Among 9 crystals of space group P-4m2, the aim is to find one with a band gap of 0.727 eV, within 0.060 eV. The band gap is calculated with PBE+D4 in CP2K, one candidate at a time. Earlier calculations give the volume per atom of each candidate. The values are listed below.

| candidate | volume per atom (Å³) |
|---|---|
| Hg2SeS | 27.9 |
| Cd2SeS | 27.2 |
| InBSb2 | 25.9 |
| B2SbAs | 15.7 |
| Ga2SbAs | 25.9 |
| In2SbAs | 32.0 |
| Al2SbAs | 25.9 |
| CdZnS2 | 22.4 |
| GaAlN2 | 10.9 |

Earlier work on crystals of space group P-4m2 links the volume per atom to the band gap inversely. Where the volume per atom is larger, the band gap mostly falls. This guides the selection.

For the first candidate, Al2SbAs, the band gap is 0.833 eV. The result is above the target. Moving to a larger volume per atom leads to Cd2SeS, whose volume per atom is 27.2 Å³. The calculation gives 0.738 eV. This crystal meets the target of 0.727 eV within the tolerance. Two runs were needed in total.